The volume per atom of ScMn2BiO6 (R3) is to be brought to 11.420 Å³, within 0.010 Å³. The required strain along [0001] under uniaxial stress is found by runs with PBEsol, done in VASP 6.6.1. Calculations can be carried out at 0, +1.2, +2.4 and +3.6 %, and at no other settings.

First, 0 % is tried. It gives 11.354 Å³.

The present value is too low. The side to search is set by a known relation: stretching a crystal usually gives it more volume. Accordingly +2.4 % is used. It yields 11.493 Å³.

By a linear estimate, about +1.1 % is needed. This is rounded to +1.2 %. There, 11.424 Å³ is obtained.

With this, the tolerance is met after three runs. No further runs are made.

The following table shows all runs described so far. Earlier runs are placed first.

```
strain (%)	volume per atom (Å³)
0	11.354
2.4	11.493
1.2	11.424
```